Starting from 10 crystals of space group R3m, candidates were calculated one by one with optPBE-vdW in VASP 6.6.1 to find one with a density of 6.0 g/cm³, within 0.1 g/cm³.

The following table lists the mean atomic mass of each candidate, which was known before any calculation.

| candidate | mean atomic mass (u) |
|---|---|
| Sb2TeSe2 | 106 |
| ScGe2BiTe5 | 115 |
| NbS2 | 52 |
| ScGe2BiS5 | 62 |
| NbO2 | 42 |
| ZnS | 49 |
| CuCSN | 30 |
| ScGe2BiSe5 | 88 |
| MgCdSe2 | 74 |
| ZnInAsTe | 96 |

Earlier results for crystals of space group R3m showed that those with a higher mean atomic mass mostly had a higher density. This guided the choice of candidates. The first calculation, for NbO2, gave a density of 5.4 g/cm³. This was too low, so a crystal with a higher mean atomic mass came next: ScGe2BiS5, with a mean atomic mass of 62 u. It gave 4.3 g/cm³. Contrary to the rule of thumb, ScGe2BiS5 took the value further from the target. The mean atomic mass alone did not decide the outcome, and the search went on. Since the value was too low, ScGe2BiTe5 was calculated next, as its mean atomic mass of 115 u was higher. The result was 6.0 g/cm³. With this, the crystal matching 6.0 g/cm³ had been found, after three runs.